### Biaxial strain in the (110) plane and the band gap of Cs3Sb (Fm-3m)

For Cs3Sb (Fm-3m), the question is which biaxial strain in the (110) plane gives a band gap of 0.50 eV within 0.01 eV. Each run is a PBE calculation in GPAW. The answer is limited to the computed settings, which are 0, +0.8, +1.6 and +2.4 %.

A first calculation at 0 % yields 0.63 eV. Because the first run, at the end of the range, gave too high a value, all remaining candidates lie on one side. The next is +0.8 %, with a result of 0.59 eV.

A straight line through the last two runs reaches the target at about +2.60 %. The nearest available setting, +2.4 %, gives 0.50 eV. This value is close enough to 0.50 eV, so no further runs are needed. Total: three runs.